## Determination of the pressure that sets the density of LaLuAl2O6 (P4/mmm)

The task is to find the pressure at which the density of LaLuAl2O6 (P4/mmm) reaches 7.57 g/cm³, within 0.02 g/cm³. This is determined by calculations with r2SCAN in VASP 6.6.1. Only the settings 0, 3, 6 and 12 GPa can be run.

A first calculation at 0 GPa yields 7.47 g/cm³. Pressure raises the density, and the value so far is too low. The next run accordingly uses 3 GPa and yields 7.57 g/cm³. This meets the target of 7.57 g/cm³ within the tolerance, and the search stops here.